The question here is which of 13 crystals that contain indium has a band gap of 3.8 eV, to within 0.2 eV. We calculate the band gap for one candidate at a time with r2SCAN0 in the unnamed plane-wave code. The crystal structures were relaxed beforehand with PBEsol.

Below, each candidate is listed with its known mean atomic mass.

| candidate | structure | mean atomic mass (u) |
|---|---|---|
| Sc4Al3InN8 | P2/m | 30 |
| ScAlGaInO6 | R3 | 35 |
| Al2GaInO6 | R3 | 33 |
| GaInN2 | R-3m | 53 |
| GaInN2 | Cm | 53 |
| In5As4P | I-4 | 90 |
| Sc3InN4 | Pmmm | 38 |
| Ga3In2N5 | R3m | 51 |
| Sc2GaInO6 | R3 | 37 |
| Y2ScInN4 | C2/m | 49 |
| YAlInN3 | P3m1 | 45 |
| Ga3In2P5 | R3m | 59 |
| Sc4AlGa2InN8 | P2/m | 36 |

For crystals that contain indium, previous results suggest that the band gap is usually smaller when the mean atomic mass is higher. This steers the search.

A first calculation, for Al2GaInO6, yields a band gap of 6.1 eV.

Since the value is too high, a crystal with a higher mean atomic mass comes next. That is Ga3In2P5, at 59 u, and it yields 2.6 eV.

The value falls short of the target, which points to a lower mean atomic mass. The next candidate is YAlInN3, with 45 u, giving 3.7 eV.

This is the crystal in question, found after three runs.